Our task is to find, among 10 crystals of space group R3m, a crystal whose band gap is 0.702 eV, within 0.060 eV. Each candidate is calculated in turn with PBE+D3(BJ), using Quantum ESPRESSO 7.5. We did not relax the structures with the same method: that step had already been done with PBE.

Each candidate's mean atomic mass is already available. The table below collects these values.

| candidate | mean atomic mass (u) |
|---|---|
| GaInSbP | 84 |
| NaLiBrCl | 36 |
| AlGa6Sb4As3 | 83 |
| InBSbP | 70 |
| In5SbAs2P2 | 91 |
| Al2Ga3As3P2 | 55 |
| Ga5Sb4P | 87 |
| Si4PbC5 | 38 |
| Al2AsP | 40 |
| GaAlAs2 | 62 |

A useful guide comes from earlier results for crystals of space group R3m. Those with a higher mean atomic mass mostly have a smaller band gap, so we pick candidates with this in mind.

Our first candidate, InBSbP, has a band gap of 0.490 eV.

Too low, then, and so the next candidate should have a lower mean atomic mass. We take Al2Ga3As3P2 (55 u) and find 0.915 eV.

The last two results, joined by a straight line, reach the target at a mean atomic mass of roughly 63 u. GaAlAs2, with 62 u, is the nearest candidate left, and its result is 0.666 eV.

This value is within the tolerance, so this crystal is the one we wanted.